Target: a change in volume per atom of 2.5 %, within 0.1 %. Candidates: 11 tin-doped crystals that contain oxygen. Method: MACE-MPA-0+D3(BJ) in MACE 0.3.16, one calculation at a time. Earlier calculations give the distance to the site's neighbours of each candidate:

```
candidate  crystal structure                      defect  mean distance to neighbours (Å)
AlGaIn2O6              P-6m2  Sn-doped, cell of 40 atoms                            2.040
Sc2GaInO6                 R3  Sn-doped, cell of 40 atoms                            2.090
YTaO4                   P2/c  Sn-doped, cell of 24 atoms                            2.106
ZnAl2O4               spinel  Sn-doped, cell of 28 atoms                            2.079
AlGaBi2O6                 R3  Sn-doped, cell of 40 atoms                            2.199
Ti3PbO7               P2_1/m  Sn-doped, cell of 44 atoms                            2.402
TaAlO4                I4_1md  Sn-doped, cell of 36 atoms                            2.062
ScGaIn2O6                 R3  Sn-doped, cell of 40 atoms                            2.093
In2O3                   R-3c  Sn-doped, cell of 30 atoms                            2.132
AlGaO3                   R32  Sn-doped, cell of 40 atoms                            2.072
SbPO4                 P2_1/m  Sn-doped, cell of 24 atoms                            1.950
```

Earlier data on tin-doped crystals that contain oxygen help here. Those with a larger distance to the site's neighbours tend to have a smaller change in volume per atom. So the distance to the site's neighbours points to the next candidate.

1. Start with Sn-doped SbPO4. Result: 3.6 %.
2. The last result is too high. So a crystal with a larger distance to the site's neighbours is next: Sn-doped AlGaIn2O6, with 2.040 Å. It gives 2.7 %.
3. A straight line through the last two results puts the target at a distance to the site's neighbours of about 2.060 Å. Of the candidates left, Sn-doped TaAlO4 comes nearest, at 2.062 Å. It gives 2.5 %.

The tolerance is met, so this is the crystal we wanted.